## Which of the crystals that contain carbon reaches a target density

Using PET-OMAD-S in UPET, we calculate the density of 11 crystals that contain carbon one after another until one reaches 2.88 g/cm³ within 0.40 g/cm³.

For every candidate, the mean atomic mass is already known and appears in the following table.

```
candidate    structure  mean atomic mass (u)
ZrSiGeC           P3m1                    51
Sc2Zn2P2C        P-6m2                    42
Hf2Ti3SiCN3       Imm2                    58
TiNbAlC          P-3m1                    45
Ta3GeSnC3          R3m                    96
Si7C              Pmm2                    26
Si7GeC2             Cm                    29
Hf2TaNbC4         Imm2                    85
Nb6CN5            C2/m                    53
AlW2C             R-3m                   102
Nb2SiC          Pmc2_1                    56
```

Earlier results for crystals that contain carbon show that those with a higher mean atomic mass mostly have a higher density, and this trend guides the choice among the candidates.

The search begins with Ta3GeSnC3, which yields 10.00 g/cm³.

This is too high, so we turn to a crystal with a lower mean atomic mass: Sc2Zn2P2C, with 42 u, gives 4.22 g/cm³.

The last two results place the target at a mean atomic mass of about 29 u on a straight line. Nearest among the remaining crystals is Si7GeC2 (29 u), which gave 3.10 g/cm³.

This crystal is the one sought, and the search ends.